The task: find the pressure at which CuAuHg2Si2 (F222) has a lattice parameter c of 9.370 Å, give or take 0.008 Å. Each trial is a SevenNet-l3i5 calculation run in SevenNet. Only the settings 0, 5, 10 and 15 GPa are open to us, so we work with these.

We start at 0 GPa. The result is 9.540 Å. So far the result is too high. Here it helps that pressure usually shortens the lattice parameters. Following that, we move to 5 GPa, which gives 9.471 Å. A linear estimate from the last two runs puts the target at roughly 12.3 GPa. The nearest setting we can use is 10 GPa, which gives 9.417 Å. Using a linear estimate through the last two points gives about 14.4 GPa. The nearest setting is 15 GPa, and there the value is 9.373 Å. That is close enough to the target of 9.370 Å, and we can stop.